The mean nearest-neighbour distance of Re3B (Cmcm) should come to 2.2303 Å (tolerance 0.0009 Å). The pressure is varied, and each setting is calculated with PBE in VASP. We can set up runs at 0, 4, 8 and 12 GPa and at no other setting.

The first setting tried is 0 GPa, which gives 2.2363 Å. Pressure usually brings the atoms closer together. With the value too high, that points to 8 GPa as the next setting. Result: 2.2235 Å. The last two runs, joined by a straight line, put the target near 3.7 GPa. Next is 4 GPa, the nearest available, with 2.2298 Å. Target reached, and the search ends after three runs.